The question is which of 16 crystals that contain lead reaches a band gap of 1.10 eV, to within 0.09 eV. Each candidate is calculated separately with revPBE, using SIESTA.

We already know the mean atomic mass of each candidate. These values are listed here.

| candidate | structure | mean atomic mass (u) |
|---|---|---|
| Zn2SnPb | Pm | 114.17 |
| HfTi2Pb3O9 | Cmmm | 69.32 |
| SnPbO3 | R32 | 74.78 |
| Zr2SiPbO8 | I-4m2 | 45.48 |
| Cd4Pb2TeS5 | P3m1 | 96.00 |
| PbZrO3 | cubic perovskite | 69.28 |
| PbTiO3 | cubic perovskite | 60.61 |
| ZrTiPb2O6 | P4/mmm | 64.95 |
| Zn2PbBi | Pm | 136.73 |
| ZrSnPb2O6 | P4/mmm | 72.03 |
| LaInPb | I4_1md | 153.64 |
| Zn2PbAs | Pm | 103.22 |
| La5Pb3 | P6_3/mcm | 164.52 |
| ZrHfPb2O6 | Fm-3m | 78.01 |
| Ba3Sr3Pb2S2 | P-4m2 | 115.34 |
| ZnPbS2 | P3m1 | 84.17 |

The choice is guided by earlier results for crystals that contain lead. In these, the crystals with a higher mean atomic mass mostly have a smaller band gap. First, Zn2SnPb is calculated. The result is a band gap of 0.00 eV. This is too low, so the next candidate should have a lower mean atomic mass. We take ZrSnPb2O6, whose mean atomic mass is 72.03 u. It gives 1.82 eV. Linear estimate from the last two results: mean atomic mass about 88.70 u. The nearest remaining candidate, ZnPbS2 at 84.17 u, gives 1.13 eV. This matches the target of 1.10 eV within the tolerance, so this crystal is the one we are looking for.